# Search among crystals of three elements for a given longitudinal speed of sound

Goal: among 12 crystals of three elements, find one with a longitudinal speed of sound of 3.44 km/s within 0.10 km/s. The longitudinal speed of sound is computed with SevenNet-l3i5 in SevenNet 0.13.0 for one candidate after another. From earlier calculations I already have the volume per atom of every candidate. They are listed here.

```
candidate            volume per atom (Å³)
LuTeF (R-3m)                        23.54
SnPb4Se5 (I4/mmm)                   29.67
NiIrSi4 (R-3m)                      14.61
CoNi3Cu8 (Pm-3m)                    13.61
Lu2Mn2O7 (Fd-3m)                    11.02
Ta3NbC4 (Cmmm)                      11.30
Pt3Te4Se2 (Cm)                      26.09
NbBiO4 (Cmmm)                       14.59
Zr5AgSn3 (P6_3/mcm)                 22.05
CdAu3P6 (C2)                        20.15
VMoC (P3m1)                         11.90
V2SnC (P6_3/mmc)                    13.74
```

Earlier results for crystals of three elements show that those with a larger volume per atom mostly have a lower longitudinal speed of sound. This relation guides the choice among the candidates.

For VMoC, the first candidate, I get 6.36 km/s. Since the result is above the target, I picked a crystal with a larger volume per atom: LuTeF, at 23.54 Å³. It gives 3.37 km/s. This is the crystal I was looking for, so the search ends here.